Target: a minimum direct gap of 1.557 eV for AlIn3O6 (R3), within 0.020 eV. The biaxial strain in the (10-10) plane is varied, and each run is calculated with PBE in GPAW. Calculations are available only at -2.4, -1.2, 0, +1.2 and +2.4 %.

We start at −1.2 % and obtain 1.748 eV. This lies above the target. To find the direction, a second run is made at +1.2 %, which gives 1.568 eV. With the target of 1.557 eV met within tolerance, no further run is needed. The search took two runs.